Among 10 crystals that contain germanium, one is sought whose band gap lies within 0.2 eV of 4.7 eV. Each candidate is calculated in turn with mBJ in VASP. Before these calculations, all structures were relaxed with HSE06. Known mean atomic mass of the candidates:

| candidate | mean atomic mass (u) |
|---|---|
| ZnBeGeSnP4 (I-4) | 48.7 |
| Ga2GeS (I-42d) | 61.0 |
| CaGe2O5 (C2/c) | 33.2 |
| GeSnO3 (cubic perovskite) | 47.9 |
| Li8GeSnO8 (Amm2) | 20.8 |
| Zr3Mn3Ir3SiGe2 (Imm2) | 99.0 |
| MgCu2GeSe4 (I-4) | 67.5 |
| Cu2GePbSe2S2 (C2) | 78.6 |
| GePb3Te4 (R3m) | 150.6 |
| GeS2 (P4_12_12) | 45.6 |

The choice is guided by earlier results for crystals that contain germanium: in most of them, a higher mean atomic mass is accompanied by a smaller band gap.

First to be calculated is Li8GeSnO8, with 5.3 eV. Above target. Next: CaGe2O5, higher mean atomic mass (33.2 u). Result: 4.8 eV. This crystal meets the target of 4.7 eV, which concludes the search after two runs.